Calculations with PBE in SIESTA 5.4.2 are used to search 8 crystals that contain mercury for an effective electron mass of 0.20 mₑ, within 0.01 mₑ. One candidate is calculated at a time. The table below lists the band gap of each candidate, as known from earlier calculations.

```
candidate      structure  band gap (eV)
Mg2Hg2SeS3           R3m           0.78
Mg5ZnHg2Se4S4         P1           1.50
Mg3HgS4               Cm           1.86
Be3HgS4               Cm           2.02
K2CdHgCl6         P4/mmm           0.43
ZnCd3Hg2Te6         P3m1           0.30
Zn3Cd2HgS6            P1           1.30
MgZn5Hg2Te8         P3m1           0.46
```

Within crystals that contain mercury, earlier results show a larger effective electron mass for most of those with a larger band gap. This serves as a guide in choosing among the candidates.

The search begins with Mg5ZnHg2Se4S4. Its effective electron mass is calculated as 0.16 mₑ. Since the result falls short of the target, the next candidate should have a larger band gap. This is Mg3HgS4 (1.86 eV), which gives 0.20 mₑ. This is the crystal that was sought, and the search ends.